This search aimed to find the strain along [1-100] under uniaxial stress that brings the mean nearest-neighbour distance of MoN (NiAs type) to 2.1769 Å, within 0.0005 Å. All runs used MACE-MPA-0 in MACE. Runs were only possible at -2, -1, 0, +1 and +2 %.

At 0 %, the first calculation gave 2.1745 Å. Because stretching a crystal usually moves its atoms apart and the last result was too low, the next setting followed directly: +2 %. Its run gave 2.1791 Å. From a linear estimate through the last two runs, the target lay at about +1.0 %. We ran the nearest available setting, +1 %, and got 2.1767 Å. This was close enough to 2.1769 Å, which ended the search after three runs.

Below, the runs described so far are listed in the order they were carried out.

| strain (%) | mean nearest-neighbour distance (Å) |
|---|---|
| 0 | 2.1745 |
| 2 | 2.1791 |
| 1 | 2.1767 |